**Screening films with (001) faces by surface energy**

The question is which of 12 films with (001) faces has a surface energy of 0.875 J/m², within 0.040 J/m². We calculate the surface energy one candidate at a time with PBE in Quantum ESPRESSO 7.5.

Earlier calculations give the following mean nearest-neighbour distance for each candidate.

```
candidate     crystal structure    film  mean nearest-neighbour distance (Å)
LuBi(001)             rock salt   9.3 Å                                3.048
LaNiBN(001)              P4/nmm  14.9 Å                                1.914
CdAg2(001)                 Immm  13.5 Å                                2.912
Sc4InN5(001)               I4/m   4.5 Å                                2.165
PtSb2(001)                 Pa-3  13.1 Å                                2.664
Cd(001)                     fcc  11.3 Å                                3.185
ScAlO3(001)                C2/m   5.8 Å                                1.816
Au(001)                     fcc   8.3 Å                                2.917
Ta2VC3(001)                Immm  18.6 Å                                2.146
Co3Se4(001)                C2/m   5.4 Å                                2.218
Cu(001)                     fcc   5.5 Å                                2.537
CoGe(001)                 P2_13   9.3 Å                                2.364
```

For films with (001) faces, earlier results point to a trend: as the mean nearest-neighbour distance goes up, the surface energy mostly goes down. So a larger mean nearest-neighbour distance suggests a lower surface energy, and we pick accordingly. Our first run is on Cd(001), which gives 0.499 J/m². The result is below target, so a smaller mean nearest-neighbour distance is called for. CdAg2(001) has 2.912 Å and comes out at 0.845 J/m². That matches the target of 0.875 J/m², and the search ends with this crystal.